### CdTe (wurtzite): setting the band gap by thickness of a film with (10-10) faces

The task for CdTe (wurtzite) is to find the thickness of a film with (10-10) faces that brings its band gap to 1.854 eV, within 0.030 eV, using HSE06@PBE calculations in GPAW. No relaxation was part of these runs. The structures had already been relaxed with PBEsol. Only 4, 7.9, 11.9 and 15.9 Å are available as settings for the runs.

Run 1, at 11.9 Å, comes out at 1.952 eV. That is too high, and one run does not show which way to move, so a second run goes at 15.9 Å. It gives 1.843 eV. Close enough to 1.854 eV. Done after two runs.